Selection from crystals that contain selenium by elastic constant C12

A crystal with an elastic constant C12 of 30 GPa, within 1 GPa, was sought among 8 crystals that contain selenium. The elastic constant C12 was calculated for one candidate after another with PBE in VASP. The table below gives the volume per atom for each candidate, as obtained in earlier calculations.

```json
[
  {"candidate": "La4Se3S", "structure": "Pm-3m", "volume per atom (Å³)": 27.69},
  {"candidate": "Zn4TeSeS2", "structure": "P-4m2", "volume per atom (Å³)": 23.20},
  {"candidate": "MgSe", "structure": "wurtzite", "volume per atom (Å³)": 26.90},
  {"candidate": "CdHg2Se3", "structure": "P3m1", "volume per atom (Å³)": 30.51},
  {"candidate": "Mg3Te2Se", "structure": "P6_3mc", "volume per atom (Å³)": 31.80},
  {"candidate": "Rb2SeBr6", "structure": "Fm-3m", "volume per atom (Å³)": 35.53},
  {"candidate": "ZnBe3Se3S", "structure": "R3m", "volume per atom (Å³)": 18.07},
  {"candidate": "Mg3ZnSe4", "structure": "Pm-3m", "volume per atom (Å³)": 20.51}
]
```

Earlier results for crystals that contain selenium show that those with a larger volume per atom mostly have a lower elastic constant C12, and this was used to guide the choice of candidates.

The first calculation was done for CdHg2Se3 and gave an elastic constant C12 of 34 GPa.

Too high a result was obtained, and the next candidate, Mg3Te2Se, was picked for its larger volume per atom of 31.80 Å³. Its result is 30 GPa.

This lies within the tolerance, and the search was stopped after two runs, with this crystal as the result.